## AlInAg2Te4 (I-4): finding the biaxial strain in the (001) plane that gives the wanted band gap

To find the biaxial strain in the (001) plane at which the band gap of AlInAg2Te4 (I-4) comes to 0.717 eV, give or take 0.004 eV, I did a series of AM05 runs in SIESTA. Structure relaxation was done earlier with r2SCAN, and I kept those structures here. Runs are possible at -1.6, -0.8, 0, +0.8 and +1.6 % and at no other settings.

At 0 % the result is 0.676 eV.
The value is below the target. To see which direction raises it, I ran +0.8 % next and got 0.656 eV.
The linear estimate from the last two points is about −1.64 %. I ran the closest available setting, −1.6 %, and got 0.719 eV.
That is within the tolerance, so the search ends here.